### Finding the biaxial strain in the (001) plane that gives Ca2Mg2ScHfGe4 (Amm2) a chosen mean nearest-neighbour distance

This section finds the biaxial strain in the (001) plane at which Ca2Mg2ScHfGe4 (Amm2) has a mean nearest-neighbour distance of 2.7309 Å, within 0.0020 Å. The runs use PBEsol in VASP 6.6.1. The calculations cover only the settings -1.6, -0.8, 0, +0.8 and +1.6 %.

The first setting is 0 %. It gives 2.7131 Å.

The result so far is too low. Since stretching a crystal usually moves its atoms apart, the next setting is +0.8 %. It gives 2.7214 Å.

By a linear estimate from the last two runs, the target lies at about +1.72 %. The next run is at +1.6 %, the closest setting. It gives 2.7298 Å.

That is within the tolerance, so no further run is needed.